This section asks one question. What biaxial strain in the (001) plane gives SiGe (zinc blende) a volume per atom of 21.948 Å³, within 0.009 Å³? Runs with CHGNet 0.3.0 in the chgnet package settle it. The calculations can be done at -1.5, -1, -0.5 and 0 % only.

We start at 0 %. The result is 22.130 Å³.
The current result is too high. Because stretching a crystal usually gives it more volume, the search turned to -1 %, which gave 21.989 Å³.
By a linear estimate from the last two runs, the target lies near -1.29 %. The closest setting is -1.5 %. Its result is 21.951 Å³.
This meets the target of 21.948 Å³ within the tolerance. The search ends after three runs.